Which pressure gives InAgSi2O6 (I-42m) a minimum direct gap of 1.19 eV, within 0.01 eV? Runs with PBE in VASP settle it. The available settings are 0, 4, 8 and 12 GPa, and no others can be run.

The first run, at 0 GPa, gives 1.08 eV.

Starting at the extreme setting left a value that is too low. Every remaining setting lies on one side. The next run uses 8 GPa and gives 1.28 eV.

A straight line through the two latest runs points to about 4.4 GPa. The run at 4 GPa, closest to it, gives 1.19 eV.

This is within the tolerance of the target, so the search ends.

The table gives every run from this text in the order it was made.

| pressure (GPa) | minimum direct gap (eV) |
|---|---|
| 0 | 1.08 |
| 8 | 1.28 |
| 4 | 1.19 |